The aim is to find the share of N replaced by P at which the mean nearest-neighbour distance of GaN (wurtzite) equals 2.066 Å to within 0.020 Å. Calculations were performed with PET-OMAD-S in UPET 0.3.1. Within this data set, the setting takes the values 0, 25, 50, 75 and 100 % only.

A first run was made at 0 %. It gives 1.946 Å. An end setting was used first and its value is too low. Only one side is left to search, and 25 % comes next, with 1.994 Å. Moving on in the same direction to 75 % gives 2.198 Å. A straight line through the last two runs reaches the target at about 43 %. The nearest available setting is 50 %, which gives 2.064 Å. This meets the target within the tolerance, so the search terminates.